The aim was to find the share of Zn replaced by Mg at which the band gap of ZnO (zinc blende) reached 0.76 eV, within 0.20 eV. Calculations with LDA in GPAW were used to answer this. Only the settings 0, 25, 50, 75 and 100 % were available for the runs.

A first calculation was made at 75 %. The result was 2.84 eV. As the value exceeded the target and one run could not show the direction, a second run was made at 50 %. It returned 2.04 eV. From the last two runs, a linear estimate placed the target near 10 %. The nearest available setting, 0 %, gave 0.71 eV. This met the tolerance, and no further runs were needed. In total, three runs were made.